**Searching crystals that contain lead for a chosen effective electron mass**

Among 14 crystals that contain lead, we want one with an effective electron mass of 0.47 mₑ, give or take 0.04 mₑ. The calculations use PBEsol in Quantum ESPRESSO 7.5 and treat one candidate per run.

We start from the minimum direct gap of the candidates, taken from earlier calculations and collected in the table below.

| candidate | structure | minimum direct gap (eV) |
|---|---|---|
| Ba3Nb2PbO9 | P-3m1 | 2.2 |
| Zn2Pb2Te2SeS | P3m1 | 1.3 |
| Si2SnPbO8 | Pmmm | 0.8 |
| Y2ZrPbO6 | R32 | 1.9 |
| CaTiSnPbO6 | F-43m | 3.2 |
| ZnPbSe2 | R3m | 1.4 |
| La2ZrPbO6 | R32 | 1.8 |
| SrCaTiPbO6 | I-4 | 1.8 |
| ZrSnPb2O6 | I4mm | 2.6 |
| HfSnPb2O6 | P4/mmm | 2.4 |
| Cd2Pb3Te2S3 | R3m | 0.8 |
| CdPb2Se3 | P-3m1 | 0.4 |
| Ti2SnPb3O9 | P4mm | 2.1 |
| Cs2PbO3 | Cmcm | 1.6 |

Earlier results for crystals that contain lead show that those with a larger minimum direct gap mostly have a larger effective electron mass. This guides which candidate to try next.

For the first candidate, Y2ZrPbO6, the calculation gives 0.93 mₑ. Too high, so we choose a smaller minimum direct gap. The next candidate is Zn2Pb2Te2SeS (1.3 eV), which gives 0.31 mₑ. Too low, so we choose a larger minimum direct gap. The next candidate is ZnPbSe2 (1.4 eV), which gives 0.43 mₑ. We have found a match in ZnPbSe2, at 0.43 mₑ, after three runs.